The aim here is to find the biaxial strain in the (001) plane at which BeO (P4_2/mnm) attains an in-plane stress of -8.206 GPa, to within 0.800 GPa. The in-plane stress is computed with PET-OMat-S in UPET 0.3.1. Calculations are available only at the following settings: -2, -1, +1 and +2 %.

At +1 %, the initial run returns 4.119 GPa.

The current value is too high, and the physics offers a clear guide here: more stretching needs more tensile stress. Following this, the search turns to -1 %, where the value is -4.075 GPa.

The last two runs, joined by a straight line, point to roughly -2.0 %. At -2 %, the closest setting available, the value is -8.098 GPa.

The value falls within the tolerance, and the search stops here, having used three runs.